Here we search for the biaxial strain in the (001) plane that gives Sn (I4_1/amd) a Fermi velocity of 12.28 ×10⁵ m/s, to within 0.02 ×10⁵ m/s. The calculations are done with PBE, using GPAW 26.7.0. Before we look for an answer, keep in mind that calculations can only be run at a fixed set of settings, namely -1, 0, +1 and +2 %.

As a starting point we choose 0 %, and the calculation gives 12.38 ×10⁵ m/s. So far the value is too high. To learn which way to move, we need a second point, and we take it at -1 %. The result is 12.44 ×10⁵ m/s. The last two runs define a straight line, and that line reaches the target near +1.7 %. The closest setting on offer is +2 %. It gives 12.10 ×10⁵ m/s. Since the target is between what we found at 0 % and at +2 %, we next run at +1 %, which sits between these settings. The result is 12.27 ×10⁵ m/s. Because this is within the tolerance, the search is finished after four runs.

Here is a summary of each run in this example, in the same order as they were carried out.

```json
[
  {"strain (%)": 0, "mean Fermi velocity (×10⁵ m/s)": 12.38},
  {"strain (%)": -1, "mean Fermi velocity (×10⁵ m/s)": 12.44},
  {"strain (%)": 2, "mean Fermi velocity (×10⁵ m/s)": 12.10},
  {"strain (%)": 1, "mean Fermi velocity (×10⁵ m/s)": 12.27}
]
```